I wanted to find out which of 11 crystals of space group P3m1 had a band gap of 0.52 eV, within 0.10 eV. The candidates were calculated one at a time with G0W0@PBE in ABINIT. For the geometry, structures that had previously been relaxed with PBE were used.

The mean atomic mass of each candidate was already known and is listed in the following table.

\begin{tabular}{lr}
\hline
candidate & mean atomic mass (u) \\
\hline
K2Sn2SbP & 78.06 \\
MgSiN2 & 20.10 \\
Al3Sb2As & 66.56 \\
Li3LaSbP & 52.08 \\
Mg3Se2S & 43.82 \\
GaInP2 & 61.62 \\
AlInAsP & 61.92 \\
LaScO3 & 46.37 \\
YAlGaN3 & 37.94 \\
LiYSeO & 47.70 \\
Al2GaP3 & 36.10 \\
\hline
\end{tabular}

For crystals of space group P3m1, earlier results had shown that a higher mean atomic mass mostly went with a smaller band gap. The next candidate was chosen with this in mind.

For the first candidate, Al2GaP3, the band gap was 2.23 eV. Because the result was too high, the search turned to a higher mean atomic mass. Li3LaSbP, with a mean atomic mass of 52.08 u, gave 0.55 eV. This matched the target of 0.52 eV, and the search was stopped.